We have 9 crystals that contain hafnium. We want one with a band gap of 3.6 eV, give or take 0.2 eV. Each candidate is calculated in turn, using RPBE in VASP 6.6.1. All structures had already been relaxed with PBE. The calculations here used those structures. The mean atomic mass needs no new calculation. Here are the known values for all candidates.

```json
[
  {"candidate": "Hf2GeN4 (P2_1/m)", "mean atomic mass (u)": 69},
  {"candidate": "HfSnO4 (P-4m2)", "mean atomic mass (u)": 60},
  {"candidate": "HfW3C4 (P-43m)", "mean atomic mass (u)": 97},
  {"candidate": "HfO2 (P4_2/nmc)", "mean atomic mass (u)": 70},
  {"candidate": "HfVWC3 (P3m1)", "mean atomic mass (u)": 75},
  {"candidate": "ZrHfO4 (P-4m2)", "mean atomic mass (u)": 56},
  {"candidate": "Ba2ZrHfTe6 (P-3m1)", "mean atomic mass (u)": 131},
  {"candidate": "HfCoNiSi2 (I-4m2)", "mean atomic mass (u)": 70},
  {"candidate": "ZrHfCN (P4/mmm)", "mean atomic mass (u)": 74}
]
```

Here a rule from crystals that contain hafnium helps. As the mean atomic mass goes up, the band gap mostly goes down in these crystals. We choose accordingly.

1. Candidate one is Ba2ZrHfTe6, with a result of 0.0 eV.
2. To bring the value up, the next candidate has a lower mean atomic mass: HfVWC3 (75 u). The result is 0.0 eV.
3. Since the value is too low, a crystal with a lower mean atomic mass is chosen next. This is ZrHfO4 (P-4m2), with 56 u, and it gives 4.3 eV.
4. Draw a straight line through the last two results. It puts the target at a mean atomic mass of about 59 u. Of the candidates left, HfSnO4 comes nearest, at 60 u. It gives 1.8 eV.

After four runs, the search stops here. The results so far and the search rule point to a mean atomic mass between 56 u and 60 u. None of the untried candidates has a value in that range. The closest result was that of ZrHfO4 (P-4m2), at 4.3 eV.